**Finding the biaxial strain in the (0001) plane that gives Na3Sb (P6_3/mmc) a prescribed volume per atom**

Calculations with PBEsol in VASP 6.6.1 are used to determine the biaxial strain in the (0001) plane at which the volume per atom of Na3Sb (P6_3/mmc) equals 28.3 Å³, within 0.1 Å³. Only a limited set of settings is available for the calculations, namely -0.8, 0, +0.8 and +1.6 %.

At 0 %, the calculation yields 28.7 Å³.

It is known that stretching a crystal usually gives it more volume. With the current value too high, the setting is therefore moved to −0.8 %, and 28.3 Å³ is obtained. The result agrees with the target within the tolerance, so the search is stopped after two runs.